Among 9 crystals of space group P4/mmm that contain ruthenium, one with a maximum zone-centre phonon frequency without LO shift of 254 cm⁻¹ is sought. The tolerance is 7 cm⁻¹. Candidates are calculated one after another with PBE in VASP.

The table shows the mean nearest-neighbour distance for each candidate. These values were obtained in earlier calculations.

| candidate | mean nearest-neighbour distance (Å) |
|---|---|
| Fe2NiRu | 2.51 |
| TaRuC2 | 2.20 |
| TaNi2Ru | 2.63 |
| TaNbRu2 | 2.73 |
| NbCoRu2 | 2.70 |
| VRuSi2 | 2.55 |
| CuRu | 2.56 |
| TaCoRu2 | 2.70 |
| NiRuSi4 | 2.37 |

The choice of candidates is guided by earlier results. For crystals of space group P4/mmm that contain ruthenium, those with a larger mean nearest-neighbour distance mostly have a lower maximum zone-centre phonon frequency without LO shift.

The search starts with TaRuC2. The result is 552 cm⁻¹. The value is above the target. The next candidate should have a larger mean nearest-neighbour distance. TaNi2Ru has 2.63 Å, and it gives 252 cm⁻¹. The target of 254 cm⁻¹ is reached within the tolerance. This crystal is the answer, found after two runs.